The task is to find, among 13 crystals of space group I4/mmm, one with a maximum zone-centre phonon frequency without LO shift of 134 cm⁻¹ within 7 cm⁻¹. Candidates are calculated one by one with PET-OMat-S in UPET.

The table lists the known mean atomic mass of every candidate.

| candidate | mean atomic mass (u) |
|---|---|
| SnPb4Se5 | 134.24 |
| AgW4 | 168.65 |
| Ni2Mo3Si10 | 45.74 |
| TiAl3 | 32.20 |
| Ga2TeS2 | 66.23 |
| CsV2P2 | 59.35 |
| BaAu2S2 | 119.08 |
| SrVP2 | 50.13 |
| NiPd2Si6 | 48.89 |
| TiMn2Ga5 | 63.29 |
| Al3Fe4 | 43.48 |
| TiGe3 | 66.44 |
| Ca4Sb2O | 59.98 |

For crystals of space group I4/mmm, earlier results link a higher mean atomic mass to a lower maximum zone-centre phonon frequency without LO shift in most cases. The choice of the next candidate follows this trend. For the first candidate, Ca4Sb2O, the maximum zone-centre phonon frequency without LO shift comes out as 324 cm⁻¹. This is too high, so the next candidate has a higher mean atomic mass: SnPb4Se5, at 134.24 u. It gives 138 cm⁻¹. The result lies within the tolerance, so this crystal is the one sought. The search took two runs.